# AlGa3In2As6 (Cm): setting the volume per atom by biaxial strain in the (001) plane

The question is which biaxial strain in the (001) plane brings the volume per atom of AlGa3In2As6 (Cm) to 24.04 Å³, within 0.09 Å³. Calculations with r2SCAN in VASP 6.6.1 answer it. The available settings are -2.4, -1.2, 0, +1.2 and +2.4 %. No others can be run.

First setting: 0 %. Result: 24.55 Å³. So far the result is too high. Since stretching a crystal usually gives it more volume, the next setting is −2.4 %. It gave 23.63 Å³. A straight line through the last two results points to roughly −1.3 %. The next run uses −1.2 %, the nearest setting. It yields 24.08 Å³. This is close enough to 24.04 Å³. The search is complete.